Runs with PBEsol in the unnamed plane-wave code are used to find the thickness of a film with (11-20) faces at which InBSbN (R3m) reaches a mean nearest-neighbour distance of 1.8236 Å. A deviation of up to 0.0030 Å is accepted. Calculations are available only at 3.6, 5.4, 7.2 and 9 Å.

Run 1 is at 7.2 Å and gives 1.8300 Å. The target is lower than this. To learn which way to go, a second run is made at 5.4 Å. It yields 1.8224 Å. The tolerance is met. The search took two runs in total.